For Co2NiSi6 (P-3m1), we look for the biaxial strain in the (11-20) plane that brings the mean nearest-neighbour distance to 2.287 Å, to within 0.002 Å, using PBE calculations in VASP. Runs can be done only at -1.2, 0, +1.2 and +2.4 %, and at no other settings.

The first run, at +1.2 %, gives 2.317 Å.
The value so far is too high. Since stretching a crystal usually moves its atoms apart, the next run uses 0 %, which gives 2.304 Å.
A linear estimate from the last two runs points to about -1.6 %. The closest setting we can use is -1.2 %, and it gives 2.286 Å.
This is close enough to 2.287 Å, and the search ends.